The question is which biaxial strain in the (10-10) plane brings the density of ZnTe (wurtzite) to 5.34 g/cm³, within 0.01 g/cm³. Calculations with rev-vdW-DF2 in CP2K 2026.2 answer it. The set of possible settings is limited to -2.4, -1.2, 0 and +1.2 %.

The search starts at -1.2 %. The result is 5.50 g/cm³. The value so far is too high. It is known that stretching a crystal usually lowers its density. This points to 0 %. The run there gave 5.42 g/cm³. The linear estimate from the last two runs is about +1.2 %. The closest setting on offer is +1.2 %. The result is 5.34 g/cm³. The value falls inside the tolerance. The search took three runs in all.